## TiPd (Pmma): the biaxial strain in the (100) plane required for a prescribed density

Calculations at the r2SCAN level in the unnamed code were used to locate the biaxial strain in the (100) plane at which TiPd (Pmma) attains a density of 8.261 g/cm³, to within 0.020 g/cm³. Runs can be carried out only at -1.2, 0, +1.2 and +2.4 %, with no intermediate settings.

We began at 0 %, which yields 8.297 g/cm³.

It is known that stretching a crystal usually lowers its density. As the value reached so far is too high, the search moves to the side this points to, where +2.4 % gives 8.095 g/cm³.

Because the target lies between the values found at 0 % and +2.4 %, a run at +1.2 %, between these settings, followed and gave 8.197 g/cm³.

The target of 8.261 g/cm³ lies between the results for the neighbouring settings 0 % and +1.2 %, but neither result is within the tolerance. The closer of the two is 0 %, with 8.297 g/cm³, and a straight line between the two results reaches the target at about +0.4 %.